# The pressure at which In3SbAsN (P3m1) reaches a target mean nearest-neighbour distance

The question here is which pressure sets the mean nearest-neighbour distance of In3SbAsN (P3m1) to 2.4404 Å, within 0.0007 Å, and we answer it with r2SCAN calculations in the unnamed plane-wave code. The available settings are 0, 0.5, 1 and 1.5 GPa, and no others.

A first calculation at 0 GPa gives 2.4550 Å. The current result is too high. It is known that pressure usually brings the atoms closer together. The search accordingly steps to 1 GPa, where the value becomes 2.4451 Å. A straight line through the last two runs reaches the target at about 1.47 GPa. The nearest available setting is 1.5 GPa, and it gives 2.4404 Å. This is close enough to the target of 2.4404 Å, which ends the search after three runs.

The runs described so far appear in the following table in the order of their completion.

<table>
<tr><th>pressure (GPa)</th><th>mean nearest-neighbour distance (Å)</th></tr>
<tr><td>0</td><td>2.4550</td></tr>
<tr><td>1</td><td>2.4451</td></tr>
<tr><td>1.5</td><td>2.4404</td></tr>
</table>